Search for the strain along [010] under uniaxial stress that gives HfPtSe2S2 (Pm) the wanted minimum direct gap

At which strain along [010] under uniaxial stress does the minimum direct gap of HfPtSe2S2 (Pm) reach 0.371 eV, within 0.010 eV? This was determined with LDA calculations in GPAW. Prior to computing the properties, each structure was relaxed with PBE+D3(BJ). Runs are restricted to -3, -2, -1 and 0 %.

At 0 %, the initial value is 0.612 eV. The first run was made at one end of the available range, and its result was too high. Only settings on one side of it therefore remain, and the next run uses −1 %, which gives 0.533 eV. A straight line through the last two runs reaches the target at about −3.1 %. The nearest available setting is −3 %, which gives 0.367 eV. Since this is within the tolerance, no further runs are needed, and the search is complete after three runs.